Target volume per atom of BN (P6_3/mmc) and the biaxial strain in the (0001) plane that yields it

This section determines the biaxial strain in the (0001) plane that gives BN (P6_3/mmc) a volume per atom of 8.725 Å³, within 0.020 Å³, from LDA calculations in GPAW. The available settings are limited to -0.75, 0, +0.75 and +1.5 %.

Our starting point is 0 %, with a result of 8.594 Å³.

The current value is too low. Since stretching a crystal usually gives it more volume, the next run uses +0.75 % and gives 8.732 Å³.

This satisfies the tolerance, and the search concludes.

Interpolating between the runs, we estimate that exactly 8.725 Å³ is reached at about +0.712 %.